Which of 9 crystals of two elements has a minimum direct gap of 5.9 eV, within 0.2 eV? We calculate the minimum direct gap one candidate at a time with G0W0@LDA in ABINIT 10.8.3. The geometries were taken from an earlier relaxation with rev-vdW-DF2. The table below gives the known mean atomic mass of every candidate.

```
candidate  structure  mean atomic mass (u)
SnSe2      CdI2 type                    92
ZrSe2      CdI2 type                    83
MoTe2       P6_3/mmc                   117
GeO           Pmn2_1                    44
PbTe       rock salt                   167
GeTe        wurtzite                   100
BN         NiAs type                    12
GeTe       rock salt                   100
BN          P6_3/mmc                    12
```

For crystals of two elements, earlier results show that the minimum direct gap is mostly smaller where the mean atomic mass is higher. We let this guide the search.

1. For GeTe (rock salt), the first crystal calculated, the minimum direct gap is 0.4 eV.
2. The result is below the target, which points to a crystal with a lower mean atomic mass. For BN (NiAs type), with a mean atomic mass of 12 u, the value obtained is 5.9 eV.

This crystal meets the target, and the search ends after two runs.